Calculations with rev-vdW-DF2 in VASP 6.6.1 were used to determine at which strain along [010] under uniaxial stress the mean nearest-neighbour distance of Zr2Sn3Se10 (C2/m) came to 2.701 Å, within 0.001 Å. The calculations were restricted to the settings -1.6, -0.8, 0, +0.8 and +1.6 %, and no other values were accessible.

At 0 %, the first run gave 2.696 Å. The value so far was too low. Since stretching a crystal usually moves its atoms apart, the next run used +1.6 %, which gave 2.705 Å. Drawing a straight line through the last two results placed the target near +0.89 %. The closest setting available was +0.8 %, and it gave 2.701 Å. The search was therefore finished, having reached 2.701 Å within the tolerance.